Using PBEsol in VASP 6.6.1, we look for the pressure at which the lattice parameter a of LuVO4 (I4_1/amd) comes to 6.9166 Å, with a tolerance of 0.0070 Å. For this question, the available settings are 0, 3, 6 and 9 GPa, and we cannot compute any values in between.

We start at 0 GPa and obtain 7.0176 Å.

The current value is too high, and pressure usually shortens the lattice parameters. The next setting is therefore 6 GPa. It returns 6.9204 Å.

The search stops here, with two runs in total, because this value matches 6.9166 Å closely enough.